**Matching a set volume per atom among crystals of four elements**

Target: a volume per atom of 14.46 Å³, within 0.50 Å³, among 12 crystals of four elements. Calculations run one candidate at a time, with PBE in VASP. For guidance, the known mean atomic mass of all candidates:

```
candidate,structure,mean atomic mass (u)
La6Zn4Co12Pd,Im-3m,83
LaCeNi5Cu5,Amm2,74
Sc2Nb2AgAu,Cm,97
CsLaBi2O7,P4/mmm,73
GaInSn4P2,P-6m2,90
Pr2Ni3Si3Ge2,Ibam,69
CaV4CuO12,P-1,28
Zn3Pb3TeS5,P3m1,92
CaLaAlO4,I4mm,39
SrCaPt3O8,R3m,65
Ti2W2C3N,Fmm2,64
Ca10ZnCdO12,C2/m,32
```

For crystals of four elements, earlier calculations found a larger volume per atom mostly where the mean atomic mass is higher. The next candidate is picked on that basis.

The first candidate is La6Zn4Co12Pd. Its volume per atom comes out as 17.29 Å³.

That is too high, so the next candidate should have a lower mean atomic mass: Pr2Ni3Si3Ge2, with 69 u, which gives 16.63 Å³.

The value lies above the target. A lower mean atomic mass is called for, and Ti2W2C3N, at 64 u, gives 10.54 Å³.

A linear estimate from the last two results points to a mean atomic mass near 67 u. The closest remaining candidate is SrCaPt3O8, at 65 u, which gives 14.17 Å³.

The search ends here, with this crystal as the answer.